At which biaxial strain in the (001) plane does the minimum direct gap of AlInO3 (Cm) come to 1.897 eV, within 0.010 eV? Calculations with revPBE+D3 in SIESTA answer this. Runs are available only at the following settings: -3, -2, -1 and 0 %.

At 0 %, the starting point, the result is 1.944 eV. Since the first value, taken at one end of the available settings, was too high, the remaining candidates all lie on a single side. Next comes -1 %, and it gives 1.892 eV. This is close enough to 1.897 eV, so no further runs are needed.